Using PBE in VASP 6.6.1, candidates from 14 crystals that contain vanadium are calculated one after another until one has a volume per atom of 14.58 Å³, within 0.20 Å³. The candidates and their known mean atomic masses:

| candidate | mean atomic mass (u) |
|---|---|
| Ti2V2Ni4Ge7 (I4/mmm) | 62.7 |
| V2PN (R-3m) | 36.7 |
| NbV2MoO8 (Cmmm) | 34.9 |
| VAlSn2O8 (I-4) | 36.9 |
| YScV2O6 (P-3m1) | 33.2 |
| V2OsB2 (P4/mnc) | 62.7 |
| V2Mn2AlB3 (P6_3/mmc) | 33.9 |
| HfTi2VO8 (Cmm2) | 37.8 |
| V2Ni3Sb4 (P6_3/mmc) | 85.0 |
| V11MnB6C2 (P2/m) | 35.2 |
| LiMgVO4 (Cmcm) | 20.9 |
| VGa2NiMo (Cmce) | 69.0 |
| V4Ni8CuB2 (I-42m) | 50.6 |
| V4NiSn (P4/mcc) | 63.5 |

Earlier results show a pattern for crystals that contain vanadium. Those with a higher mean atomic mass mostly also have a larger volume per atom, which guides the next pick.

The first candidate is V2Ni3Sb4. Its volume per atom comes out at 17.73 Å³. Too high. Next comes Ti2V2Ni4Ge7, with a lower mean atomic mass of 62.7 u, giving 13.96 Å³. Joining the last two results by a straight line points to a mean atomic mass of about 66.4 u. Among the rest, VGa2NiMo, at 69.0 u, is closest. Its result is 14.49 Å³. This is the crystal the search was for, and no further candidate is checked.